# Setting the mean nearest-neighbour distance of CsCaF3 (cubic perovskite) through the pressure

The goal is a mean nearest-neighbour distance of 2.36 Å for CsCaF3 (cubic perovskite), within 0.01 Å. We look for the pressure that gives it. The runs use PBEsol in GPAW 26.7.0. The catch is that runs exist for 0, 2, 4 and 6 GPa and for nothing in between.

We start at 4 GPa. The result is 2.38 Å.

The value came out too high. What we know is that pressure usually brings the atoms closer together. So 6 GPa is the sensible next step. It gives 2.36 Å.

That result falls inside the tolerance. The search ends here, with two runs in total.